We looked for the thickness of a film with (100) faces that brings the electron affinity of BeO (P4_2/mnm) to 1.191 eV, with a tolerance of 0.010 eV, using PBE in VASP 6.6.1. The calculations could be done at 4.6, 7, 9.3 and 11.6 Å only.

The first run, at 11.6 Å, gives 1.132 eV. The value from the first run, at the extreme setting, was too low. With only one direction left to go, we moved on to 9.3 Å. This run gave 1.155 eV. Since the last step helped but did not reach the target, we continued to 4.6 Å, which gives 1.432 eV. The target lies between the results at 4.6 Å and 9.3 Å, so we tried 7 Å, which lies between them. It gives 1.188 eV. That is within the tolerance, so the search stops here.